At which pressure does the volume per atom of KCl (rock salt) reach 28.63 Å³, within 0.30 Å³? We answer this with r2SCAN calculations in VASP. Runs are restricted to 0, 2, 4 and 8 GPa, and no other settings can be requested.

Starting at 4 GPa, the result is 26.92 Å³.

Pressure lowers the volume per atom. With the value so far too low, the search continues at 2 GPa, which yields 28.60 Å³. This matches the target of 28.63 Å³ within tolerance. The search stops after two runs.